## The band gap of GaBP2 (R3m) as a function of share of Ga replaced by Al: locating a target value

Our question concerns GaBP2 (R3m): which share of Ga replaced by Al yields a band gap of 0.819 eV within 0.005 eV? We proceed by running r2SCAN calculations in GPAW. Note for reference: the atomic positions and cells were relaxed with PBE before these calculations were run. Since calculations could be done at 0, 33.3, 66.7 and 100 % only, the question must be answered among these values.

The first run, at 0 %, gives 0.713 eV.

The first run used a setting at the end of the available range, and its result was too low. Only settings on one side therefore remain, and the next to try is 66.7 %, which gives 0.807 eV.

That was in the right direction but fell short, so the next run is at 100 %, further along, which gives 0.834 eV.

The results for the adjacent settings 66.7 % and 100 % straddle 0.819 eV, and neither is close enough. Of the two, 66.7 % is nearer, giving 0.807 eV. Drawing a straight line between the two results, one would expect to reach the target at about 81 %.

For reference, the table below gathers all the runs, in the order in which they were made.

| share replaced (%) | band gap (eV) |
|---|---|
| 0 | 0.713 |
| 66.7 | 0.807 |
| 100 | 0.834 |